To find the biaxial strain in the (100) plane at which ReW (Cmmm) has a density of 20.587 g/cm³ (within 0.030 g/cm³), calculations were run with PBEsol using VASP. Calculations exist at -2, -1, 0, +1 and +2 %. Settings in between were not run.

The search starts at +2 %, where the result is 19.898 g/cm³. Because stretching a crystal usually lowers its density, a value that is too low tells us which side to search next. The next setting is +1 %, with a result of 20.061 g/cm³. A straight line through the last two runs reaches the target at about -2.2 %. The nearest available setting is -2 %, which gives 20.574 g/cm³. That lies close enough to the target of 20.587 g/cm³, so no further runs are needed.